## Searching crystals that contain tantalum for a target band gap

This record follows a search through 10 crystals that contain tantalum for a band gap of 3.8 eV, within 0.1 eV. Each candidate is calculated in turn with PBEsol, using CP2K.

Before the search, we already know the mean atomic mass of each candidate, as listed below.

| candidate | mean atomic mass (u) |
|---|---|
| Y2TaNbO8 (C2) | 48 |
| Ta2NbVO10 (Cm) | 48 |
| TaNb (CsCl type) | 137 |
| RbTaO3 (C2/m) | 63 |
| TaCu2 (Immm) | 103 |
| Ta2Fe2BiSb (P-4m2) | 134 |
| Ta2NbCo12W (I4/mmm) | 84 |
| Li2TaNbO6 (C2/m) | 38 |
| Mg4Ta2O9 (P-3c1) | 40 |
| TaWN2 (Imm2) | 98 |

In earlier results for crystals that contain tantalum, the band gap was mostly smaller when the mean atomic mass was higher. The next candidate is chosen with this in mind. The first candidate is Ta2NbCo12W, whose band gap comes out at 0.0 eV. The value lies below the target. The next candidate, Li2TaNbO6, has a lower mean atomic mass of 38 u and yields 3.7 eV. This crystal meets the target of 3.8 eV, and the search stops after two runs.